**Sheets that contain antimony screened for a given effective electron mass**

Sought is a crystal among 10 sheets that contain antimony whose effective electron mass is 0.43 mₑ (within 0.08 mₑ). Candidates are calculated one after the other with r2SCAN+D3(BJ), using GPAW. The minimum direct gap of each candidate, known from earlier calculations, is listed in the table below.

```
candidate             form  minimum direct gap (eV)
Bi3SbTe6      single layer                    1.312
SbI3              2 layers                    2.412
BiSbTeSe2         2 layers                    0.919
SbPO4         single layer                    5.167
Ge3Sb2O9      single layer                    4.748
Sb2Te3        single layer                    1.075
GaSb3Te2SeS3  single layer                    0.736
BiSb3Te5Se    single layer                    1.053
BiSbS3        single layer                    1.630
BiSb3Te2Se4   single layer                    1.246
```

The candidates were chosen with the help of a trend seen in earlier results for sheets that contain antimony: where the minimum direct gap is larger, the effective electron mass is mostly larger as well. First, Ge3Sb2O9 is tried, giving 5.23 mₑ. With the result above the target, GaSb3Te2SeS3 is calculated next, as its minimum direct gap of 0.736 eV is smaller. This yields 0.37 mₑ. This crystal is therefore the one that was sought, and the search ends after two runs.